Our question is this: which biaxial strain in the (0001) plane brings the volume per atom of Zr2HfTi2N5 (R3m) to 11.294 Å³, to within 0.020 Å³? To find out, we run calculations with MACE-MPA-0 in MACE. Only the settings -1.5, -0.75, 0, +0.75 and +1.5 % can be used for the runs, so we have to pick from this list.

For a start, we try 0 %, which gives 11.088 Å³. So far the value is too low. Here some physics helps: stretching a crystal usually gives it more volume. Following that, we try +0.75 % and get 11.184 Å³. With a straight line through the two latest results, we expect the target near +1.61 %. The nearest setting we have is +1.5 %, and there we get 11.281 Å³. We have hit the target of 11.294 Å³ closely enough, so no more runs are needed. In total the search took three runs.